At which pressure does the density of Si2GeO6 (C222) reach 2.84 g/cm³, within 0.02 g/cm³? We answer this with PBE+D3(BJ) calculations in CP2K 2026.2. Calculations exist for 0, 3, 6 and 12 GPa and for no other settings.

The first run, at 12 GPa, gives 3.18 g/cm³. The value so far is too high. Since pressure raises the density, the next setting is 3 GPa. It gives 2.91 g/cm³.

A linear estimate from the last two runs points to about 0.7 GPa. We run the nearest setting, 0 GPa, and get 2.83 g/cm³. This is within the tolerance, so the search ends.